Which of 11 crystals of three elements has a density of 5.47 g/cm³, within 0.30 g/cm³? The density is calculated for one candidate at a time with r2SCAN in VASP 6.6.1.

The table lists the known mean atomic mass of every candidate.

| candidate | mean atomic mass (u) |
|---|---|
| Mo3As2P (P-62c) | 78 |
| Hf3Ga2Cu4 (P-62m) | 103 |
| LiGaO2 (Pna2_1) | 27 |
| TiMoSi (half-Heusler) | 57 |
| SrCu2Sb2 (P-3m1) | 92 |
| Li2AlAg (Heusler) | 37 |
| Cs3P2Cl9 (P-3m1) | 56 |
| Ti2CN (Cmmm) | 30 |
| Al5GeSn2 (P3m1) | 56 |
| WSiGe (I4mm) | 95 |
| Ga4Sb3P (P-43m) | 84 |

Candidates are selected according to a trend among crystals of three elements: earlier results show that a higher mean atomic mass mostly goes with a higher density.

For Ti2CN, the first candidate, the density comes out as 5.14 g/cm³.

Too low, so the search turns to a higher mean atomic mass, choosing Li2AlAg (37 u), which gives 4.08 g/cm³.

Contrary to the rule of thumb, Li2AlAg departs further from the target, showing that mean atomic mass does not decide alone. To raise the result, Cs3P2Cl9, with a higher mean atomic mass of 56 u, is calculated next: 3.07 g/cm³.

With Cs3P2Cl9 the result moved away from the target, so mean atomic mass is an imperfect guide. Since the value is too low, Ga4Sb3P follows, with its higher mean atomic mass of 84 u. The result is 5.30 g/cm³.

The search ends here, as this crystal fulfils the requirement.